Locating a crystal with a specified density of states near the Fermi level among crystals that contain zirconium

This search aimed to find, among 9 crystals that contain zirconium, one whose density of states near the Fermi level came within 0.030 states/eV per atom of 0.367 states/eV per atom. Each candidate was calculated in turn with RPBE using Elk. Before these calculations, the structures had been relaxed using PBEsol. The table below gives the mean atomic mass of every candidate, which was known beforehand.

```
candidate,structure,mean atomic mass (u)
CeZr,R-3m,115.67
ZrN,NiAs type,52.62
ZrW2N3,P-3m1,83.49
ZrTa2N3,P-3m1,82.52
ZrNi,CsCl type,74.96
ZrTi2N3,P-3m1,38.16
ZrB2,P6/mmm,37.61
ZrV2N3,P-3m1,39.19
ZrTaC2,P4/mmm,74.05
```

For crystals that contain zirconium, a higher mean atomic mass had mostly coincided with a higher density of states near the Fermi level in earlier results, so candidates were selected with this in mind.

1. The calculation for ZrNi, the first candidate, gave 1.126 states/eV per atom.
2. As the result lay above the target, ZrV2N3 was taken next for its lower mean atomic mass of 39.19 u, and it gave 0.685 states/eV per atom.
3. To bring the value down, the search moved to a lower mean atomic mass: ZrB2, with 37.61 u, gave 0.103 states/eV per atom.
4. To bring the value up, the search moved to a higher mean atomic mass: ZrTi2N3, with 38.16 u, gave 0.365 states/eV per atom.

With this result the crystal being looked for had been found, after four runs.